It is asked at which biaxial strain in the (0001) plane the Fermi velocity of ZnSiSbAs (R3m) reaches 4.338 ×10⁵ m/s, within 0.008 ×10⁵ m/s. The question is answered by calculations with PBE in GPAW. The settings open to calculation are restricted to -1, -0.5, 0, +0.5 and +1 %.

A first calculation is made at 0 %, giving 4.321 ×10⁵ m/s. The result lies below the target, and one run does not indicate the direction of change. A second run is therefore made at +1 %, giving 4.250 ×10⁵ m/s. The direction of the last step must be reversed, and the run at -0.5 %, on the other side, gives 4.359 ×10⁵ m/s. The search ends without a setting that satisfies the tolerance. The target of 4.338 ×10⁵ m/s is enclosed by the results for -0.5 % and 0 %, two neighbouring settings, and the smaller deviation is found at 0 %, where the value is 4.321 ×10⁵ m/s. Linear interpolation places the target at about -0.22 %.